Screening films that contain bismuth for a chosen value of band gap

Which of the 10 films that contain bismuth has a band gap of 0.833 eV, within 0.100 eV? We calculate the band gap of one candidate after another with r2SCAN in VASP. The following table gives the mean nearest-neighbour distance of every candidate, as found in earlier calculations.

\begin{tabular}{lrrr}
\hline
candidate & crystal structure & film & mean nearest-neighbour distance (Å) \\
\hline
CuAuSnBi(11-20) & P3m1 & 4.4 Å & 2.5877 \\
BiVO4(001) & I4\_1/a & 8.7 Å & 1.8298 \\
Na3Bi(0001) & P6\_3/mmc & 14.4 Å & 3.1484 \\
Ge2BiSbTe5(010) & Cm & 6.1 Å & 2.7708 \\
AgPtBi2(10-10) & P-3m1 & 3.8 Å & 2.7813 \\
CsNa2Bi(110) & Heusler & 5.7 Å & 3.2917 \\
Bi2O3(100) & P2\_1/c & 10.8 Å & 2.1557 \\
HoBi(001) & rock salt & 6.3 Å & 3.1877 \\
BiSeI(010) & Pnma & 4.2 Å & 2.7367 \\
CdBiS2Br(100) & C2/m & 6.6 Å & 2.5782 \\
\hline
\end{tabular}

Among films that contain bismuth, a larger mean nearest-neighbour distance has mostly gone together with a smaller band gap in earlier results. This trend, which we apply only within films that contain bismuth, guides our choice.

1. BiVO4(001) is calculated first, and its band gap is 2.225 eV.
2. Since the result is above the target, we turn to a crystal with a larger mean nearest-neighbour distance, namely CdBiS2Br(100) (2.5782 Å). It gives 1.131 eV.
3. The linear estimate from the last two results is a mean nearest-neighbour distance of roughly 2.7821 Å. Among those left, AgPtBi2(10-10), at 2.7813 Å, is nearest, and its calculation gives 0.000 eV.
4. Taking the last two results as points on a straight line places the target at a mean nearest-neighbour distance near 2.6317 Å. With 2.5877 Å, CuAuSnBi(11-20) is the nearest remaining candidate. It gives 0.000 eV.

After four runs, the search stops without finding the crystal it was meant to find. The rule behind the search and the values obtained so far place the wanted mean nearest-neighbour distance between 2.5782 Å and 2.5877 Å, but no remaining candidate has a mean nearest-neighbour distance in that range. Of the crystals computed, CdBiS2Br(100) came closest, with 1.131 eV.